Among crystals that contain lead, a crystal with the right band gap

Calculations with G0W0@r2SCAN in VASP 6.6.1, one candidate at a time, are used to find which of 10 crystals that contain lead has a band gap of 1.3 eV, allowing 0.1 eV. The structures themselves were not optimized in this step but had already been relaxed with r2SCAN.

The mean atomic mass of all candidates is already available and is shown below.

```
candidate,mean atomic mass (u)
Cd2PbSe3 (P3m1),111.5
HfPbO3 (cubic perovskite),86.7
Cd2Pb2TeS3 (R3m),107.9
TaPb2BiO6 (Pmm2),90.0
HfTiPb2O6 (P4/mmm),73.7
ZrTiPb2O6 (P4/mmm),64.9
HgPb3S4 (P-43m),118.8
ZrHfPb2O6 (P4/mmm),78.0
ScTaPb2O6 (Pmm2),73.6
HgPbS2 (P-4m2),118.0
```

For crystals that contain lead, previous calculations show that those with a higher mean atomic mass usually have a smaller band gap, and the search makes use of this trend. To start with, HfTiPb2O6 is calculated and gives 3.0 eV. Being too high, the result points towards a higher mean atomic mass, so Cd2PbSe3 is tried next. Its mean atomic mass is 111.5 u, and it yields 1.7 eV. The value lies above the target. A higher mean atomic mass is needed, and HgPb3S4, with 118.8 u, gives 0.7 eV. Following a straight line through the last two points leads to a mean atomic mass of about 114.4 u. The best match left is HgPbS2, with 118.0 u, and the calculation returns 1.2 eV. That is within the tolerance, so this crystal is the one the search was looking for, found after four runs.